I looked for a crystal with a maximum zone-centre phonon frequency without LO shift of 190.40 cm⁻¹, within 20.00 cm⁻¹, among 13 crystals of three elements, working through them one at a time with PBEsol in the unnamed code.

For each candidate, the mean nearest-neighbour distance is known from earlier calculations. Here they are:

```
candidate         mean nearest-neighbour distance (Å)
Ga2Cu3Ag (P3m1)                                 2.575
AgAu2Sn3 (P-3m1)                                2.801
Pt2SiGe (P4mm)                                  2.482
HfTiN (Cmmm)                                    2.119
K5AgSe3 (P-62m)                                 2.953
RbBiF6 (R-3)                                    2.136
MnZnF6 (Fm-3m)                                  1.831
Mg2Cd3Te5 (R3m)                                 2.799
Mg6Se5S (C2/m)                                  2.667
ZrTi3O8 (P2/m)                                  1.968
InB2N3 (P3m1)                                   1.623
AuPdSn4 (P4/mmm)                                2.818
Zr2SiC (R-3m)                                   2.424
```

In earlier results for crystals of three elements, the ones with a larger mean nearest-neighbour distance mostly have a lower maximum zone-centre phonon frequency without LO shift, so I picked candidates with that in mind. To begin with I took AuPdSn4, which gave 154.32 cm⁻¹. Since the result was below the target, I moved to Mg2Cd3Te5, with a smaller mean nearest-neighbour distance of 2.799 Å, and got 268.04 cm⁻¹. This was too high, which called for a larger mean nearest-neighbour distance. I chose AgAu2Sn3 at 2.801 Å, and the result was 178.13 cm⁻¹. That makes this crystal the one being looked for, and the search stops here.